Using Quantum ESPRESSO with LDA, we search for the pressure at which the band gap of KBrO3 (R3m) comes to 3.415 eV within 0.030 eV. All calculations start from structures that had already been relaxed with r2SCAN. The choice is restricted to the settings 0, 1.5, 3 and 4.5 GPa, since runs are possible at these values only.

The first run, at 0 GPa, gives 3.615 eV. With the first run already at an end of the range and its value too high, there was just one direction left to go. Moving that way to 3 GPa gave 3.250 eV. A linear estimate from the last two results puts the target near 1.6 GPa. We therefore run at 1.5 GPa, the closest available setting, and obtain 3.417 eV. This meets the tolerance, and the search ends here, having taken three runs in total.